### Progress on finding a wanted formation energy among crystals of space group P4/nmm that contain oxygen

We search 10 crystals of space group P4/nmm that contain oxygen for one with a formation energy of -1.2101 eV/atom, within 0.0500 eV/atom, and calculate the formation energy with PBEsol in GPAW for one candidate at a time.

For each candidate, the volume per atom is already known from earlier calculations:

| candidate | volume per atom (Å³) |
|---|---|
| LaFeBiO | 20.34 |
| LaFeAsO | 16.75 |
| RbKO | 23.51 |
| LaAgSO | 18.01 |
| KTiBiO4 | 13.80 |
| NbAsO5 | 13.05 |
| ZnSbAsO | 16.68 |
| RbNaO | 22.42 |
| YFeAsO | 14.89 |
| RbTlO | 30.82 |

Among crystals of space group P4/nmm that contain oxygen, a larger volume per atom mostly goes with a higher formation energy, according to earlier results. The search uses this to pick candidates. The search begins with LaFeAsO. Its formation energy is -1.8427 eV/atom. We are below the target and move to a larger volume per atom: RbNaO, at 22.42 Å³, yields -0.8323 eV/atom. The linear estimate through the last two points is a volume per atom of 20.30 Å³. The nearest candidate still open is LaFeBiO, with 20.34 Å³. The result is -1.4817 eV/atom. The search ends without a match. The results so far and the rule that guides the search place the wanted crystal at a volume per atom between 20.34 Å³ and 22.42 Å³, but none of the untried candidates falls in that range. The closest result is that of LaFeBiO, at -1.4817 eV/atom.